We determine, with PET-MAD-S 1.6 in UPET, the biaxial strain in the (0001) plane at which La2O3 (P-3m1) attains a density of 6.640 g/cm³ to within 0.010 g/cm³. Calculations are available only at -3, -2, -1 and 0 %.

The run at −1 % returns 6.695 g/cm³. With the value too high, the next step follows from physics: stretching a crystal usually lowers its density. Hence 0 %, giving 6.637 g/cm³. This is within tolerance, and the search ends.